To find which of 10 crystals of three elements has a bulk modulus of 171 GPa within 5 GPa, candidates are calculated one at a time with PET-OMat-S in UPET.

Earlier calculations give the volume per atom of each candidate, as listed below.

| candidate | structure | volume per atom (Å³) |
|---|---|---|
| Ti3MoSi4 | Pm | 14.7 |
| Fe2CoPb | F-43m | 14.2 |
| NbWMo2 | Imm2 | 16.4 |
| NaLi7Se4 | P-43m | 19.2 |
| CaTa2O6 | P4_2/mnm | 12.9 |
| Y2In3N5 | I4/mmm | 13.8 |
| ThRu2Ge2 | I4/mmm | 18.5 |
| Ru2TeSe3 | P2_1 | 19.1 |
| ZrSn3S8 | R-3m | 24.3 |
| TaCrP2 | Imm2 | 14.4 |

In earlier results for crystals of three elements, volume per atom and bulk modulus have mostly moved in opposite directions, a larger volume per atom going with a lower bulk modulus. This helps decide which candidate to try. The search starts with Y2In3N5, whose bulk modulus comes out as 150 GPa. The result is below the target. The next candidate, CaTa2O6, has a smaller volume per atom of 12.9 Å³ and gives 173 GPa. This crystal is the one that was looked for, so the search ends after two runs.